### Searching films with (010) faces that contain silicon for a given density of states near the Fermi level

The density of states near the Fermi level is to be 1.0 states/eV per atom, within 0.1 states/eV per atom, for one of 9 films with (010) faces that contain silicon. Candidates are calculated singly with PBE, using VASP.

From earlier calculations, the mean nearest-neighbour distances of the candidates are as follows.

| candidate | crystal structure | film | mean nearest-neighbour distance (Å) |
|---|---|---|---|
| WMoSi4(010) | Cmmm | 11.8 Å | 2.56 |
| NiSi(010) | Pnma | 8.5 Å | 2.27 |
| TiPdSi2(010) | Pmc2_1 | 14.4 Å | 2.45 |
| W3Si5Ge(010) | Fmm2 | 6.9 Å | 2.53 |
| TiVSi4(010) | Amm2 | 7.0 Å | 2.45 |
| NiPdSi2(010) | Pmc2_1 | 17.8 Å | 2.35 |
| TiNbSi4(010) | Amm2 | 7.1 Å | 2.48 |
| LaSi(010) | Pnma | 6.0 Å | 2.77 |
| Zr3Ru2WSi3(010) | Amm2 | 5.9 Å | 2.57 |

Earlier results for films with (010) faces that contain silicon show that those with a larger mean nearest-neighbour distance mostly have a higher density of states near the Fermi level. This guides the choice.

Candidate 1 is W3Si5Ge(010), with a density of states near the Fermi level of 0.7 states/eV per atom. The result is too low, so a crystal with a larger mean nearest-neighbour distance comes next: LaSi(010), with a mean nearest-neighbour distance of 2.77 Å. It gives 1.1 states/eV per atom. That matches the target within the tolerance, and the search is complete after two runs.